A density of 4.6 g/cm³, within 0.1 g/cm³, was sought for Ba3TiMoO8 (R3m) by varying the share of Ba replaced by Sr. All runs were performed with PBEsol in GPAW 26.7.0. Results can be obtained at 0, 33.3, 66.7 and 100 %, and at no other settings.

The first run, at 66.7 %, gave 4.8 g/cm³.

As the value was too high and the direction of change was not yet known, a second run was made at 100 %. It gave 4.6 g/cm³. As this falls within the tolerance, no further settings were examined.